Which of 11 films with (11-20) faces that contain copper has a surface energy of 1.804 J/m², within 0.030 J/m²? I calculate the surface energy with EAM in LAMMPS, one candidate at a time.

I start from the mean nearest-neighbour distance of each candidate, known from earlier calculations:

```
candidate        crystal structure   film  mean nearest-neighbour distance (Å)
AlCu2Ag2(11-20)                R3m  7.0 Å                                2.616
Al7Cu(11-20)                  R-3m  7.1 Å                                2.723
Al4NiCu2(11-20)                R3m  5.5 Å                                2.566
FeNiCu(11-20)                 P3m1  6.2 Å                                2.475
CoCu2Ag(11-20)               P-6m2  6.5 Å                                2.511
AlCuAg(11-20)                 P3m1  7.0 Å                                2.622
Al2CuAg(11-20)                 R3m  5.8 Å                                2.630
Cu(11-20)                      hcp  7.7 Å                                2.517
Cu2Ag(11-20)                 P-3m1  4.0 Å                                2.532
Al3Cu(11-20)                  R-3m  8.5 Å                                2.585
CoCu2(11-20)             CdI2 type  3.7 Å                                2.473
```

Earlier results for films with (11-20) faces that contain copper show that those with a larger mean nearest-neighbour distance mostly have a lower surface energy. I use this to guide my choice.

First I calculate Al3Cu(11-20), which gives 1.172 J/m². To bring the value up, I go to a crystal with a smaller mean nearest-neighbour distance: CoCu2(11-20) (2.473 Å). It gives 1.940 J/m². If I draw a straight line through the last two results, the target falls at a mean nearest-neighbour distance of about 2.493 Å. The closest remaining candidate is FeNiCu(11-20), at 2.475 Å, and it yields 1.813 J/m². That matches the target of 1.804 J/m², and I stop after three runs.